# Search over biaxial strain in the (001) plane for a chosen band gap in SiGeO4 (Cmmm)

Question: at which biaxial strain in the (001) plane does the band gap of SiGeO4 (Cmmm) reach 2.78 eV, within 0.02 eV? Answered by calculations with LDA in SIESTA. Only the following settings are open for runs: -1, 0, +1 and +2 %.

The first calculation, at 0 %, yields 2.93 eV. Too high. One run does not show which way to go, so a second run at +2 %: 2.65 eV. From a linear estimate through the last two points, the target lies at about +1.1 %. The nearest setting available is +1 %, which gives 2.78 eV. The target was 2.78 eV, and this result is within tolerance. Done.